Out of 13 crystals that contain germanium, one with a band gap of 2.248 eV is wanted, within 0.100 eV. The band gap of each candidate is calculated separately, with PBEsol in Quantum ESPRESSO 7.5. For each candidate, the mean nearest-neighbour distance has been calculated before. These values are collected in the table below.

| candidate | structure | mean nearest-neighbour distance (Å) |
|---|---|---|
| CrGe | P2_13 | 2.3797 |
| Zr2HfGeO8 | Pm | 1.9084 |
| Si4GeC3 | P-43m | 1.9898 |
| ZrTiSi2Ge2 | F222 | 2.6269 |
| TiTaSi3Ge | C222 | 2.5332 |
| TaWGe | P3m1 | 2.6463 |
| BaZrGe2O7 | Imma | 1.9828 |
| CaCu2GeSe2S2 | C2 | 2.3364 |
| Mg2GeO4 | I-42d | 1.8257 |
| MgZnGe2O6 | R3 | 1.9034 |
| ZrHfSi2Ge2 | C2 | 2.6702 |
| SiGe | I2_12_12_1 | 2.3792 |
| GeS2 | P3_121 | 2.2361 |

Since earlier results for crystals that contain germanium mostly pair a larger mean nearest-neighbour distance with a smaller band gap, the mean nearest-neighbour distance of each candidate serves as a guide to its band gap.

The search begins with ZrTiSi2Ge2. Its band gap is 0.000 eV. That is too low. A candidate with a smaller mean nearest-neighbour distance is needed, so GeS2 (2.2361 Å) comes next and gives 1.702 eV. The result is below the target. We therefore move to a crystal with a smaller mean nearest-neighbour distance, namely Si4GeC3 (1.9898 Å), which gives 0.000 eV. Against expectation, Si4GeC3 lies further from the target. The mean nearest-neighbour distance alone does not decide the outcome, so the search goes on. Since the value is too low, the next choice is Mg2GeO4, with a smaller mean nearest-neighbour distance of 1.8257 Å. The result is 3.287 eV. A linear estimate puts the target at a mean nearest-neighbour distance of about 1.8776 Å. Of the remaining crystals, MgZnGe2O6 comes closest with 1.9034 Å, and its calculation gives 2.974 eV. From the last two results, a straight line reaches the target at a mean nearest-neighbour distance of roughly 2.0836 Å. The remaining candidate closest to this is BaZrGe2O7, at 1.9828 Å, and it gives 2.232 eV. With this result, the search for a crystal near 2.248 eV is complete.